Calculations with PET-MAD-S 1.6+D3(BJ) in UPET, made one candidate at a time, are used to find which of 10 crystals that contain selenium reaches a volume per atom of 27.58 Å³, within 0.20 Å³.

Each candidate comes with a known mean atomic mass, listed here:

```
candidate     structure  mean atomic mass (u)
ZrHfSe2S2            Cm                 81.96
Al2Se2BrCl         Pmm2                 54.54
Bi2SbAsTe5Se         Pm                133.16
BiAsTeSe2           R3m                113.89
W2TeSe3           P-3m1                122.03
Cd7Se2S5          I-4m2                 78.94
Mo4Se7S              Pm                 80.72
Bi2Sb2Se3S3         R3m                 99.46
In2SeS             P3m1                 85.17
Bi2Sb2Se5S         C2/m                108.84
```

For crystals that contain selenium, past results indicate that the mean atomic mass and the volume per atom tend to rise together. A higher mean atomic mass therefore points to a larger volume per atom, which informs the next choice.

We start with Bi2Sb2Se3S3, which gives 26.46 Å³.

The last result is too low. Going to a higher mean atomic mass means Bi2Sb2Se5S, with 108.84 u, and its result is 27.40 Å³.

This is the crystal being sought, so the search ends here.